This search covers 12 films that contain boron. The aim is an electron affinity of 2.70 eV, with a tolerance of 0.10 eV, and the electron affinity is computed with PBEsol in Quantum ESPRESSO for one candidate at a time.

Earlier calculations already give the mean nearest-neighbour distance for every candidate. These values are collected here.

<table>
<tr><th>candidate</th><th>crystal structure</th><th>film</th><th>mean nearest-neighbour distance (Å)</th></tr>
<tr><td>AlBN2(100)</td><td>Pmn2_1</td><td>12.7 Å</td><td>1.6197</td></tr>
<tr><td>BN(10-10)</td><td>wurtzite</td><td>11.0 Å</td><td>1.5095</td></tr>
<tr><td>Ba2CaB2O6(100)</td><td>C2/m</td><td>8.4 Å</td><td>1.7046</td></tr>
<tr><td>BP(110)</td><td>–</td><td>10 Å, P at the surface</td><td>1.9236</td></tr>
<tr><td>AlBPN(010)</td><td>Cm</td><td>6.1 Å</td><td>1.7147</td></tr>
<tr><td>ScBS3(100)</td><td>I-4m2</td><td>6.8 Å</td><td>2.0643</td></tr>
<tr><td>B2PN(11-20)</td><td>P3m1</td><td>7.2 Å</td><td>1.6232</td></tr>
<tr><td>AlB2N3(100)</td><td>I-4m2</td><td>6.8 Å</td><td>1.5897</td></tr>
<tr><td>B5Sb2AsP2(11-20)</td><td>R3m</td><td>6.9 Å</td><td>2.0046</td></tr>
<tr><td>Al3B5As2N10(11-20)</td><td>–</td><td>7 Å, As at the surface</td><td>1.6119</td></tr>
<tr><td>Al2BSbAs2(100)</td><td>Imm2</td><td>5.8 Å</td><td>2.2326</td></tr>
<tr><td>LaBO3(010)</td><td>Pnma</td><td>5.1 Å</td><td>1.5519</td></tr>
</table>

For films that contain boron, previous results suggest that the mean nearest-neighbour distance and the electron affinity tend to rise together: a larger mean nearest-neighbour distance mostly means a larger electron affinity. The search makes use of this.

For the first candidate, Al3B5As2N10(11-20), the result is 3.60 eV.

The target lies lower, so we went to a crystal with a smaller mean nearest-neighbour distance: BN(10-10), at 1.5095 Å, which gives 2.71 eV.

This is within the tolerance, so this crystal is the one sought.